Finding the biaxial strain in the (0001) plane that gives MoS2 (P6_3/mmc) the wanted band gap

At which biaxial strain in the (0001) plane does the band gap of MoS2 (P6_3/mmc) reach 0.910 eV, within 0.007 eV? We answer this with PBE+D3(BJ) calculations in GPAW. Only -4.5, -3, -1.5 and 0 % are available as settings for the runs.

We begin with 0 %, which gives 0.757 eV. We begin at the edge of the range and get a value that is too low. This leaves one direction open, so we continue with −1.5 % and obtain 0.793 eV.

Since the last step helps but is too small, we go on to −4.5 % and obtain 0.905 eV. This lies within the tolerance, so the search stops here after three runs.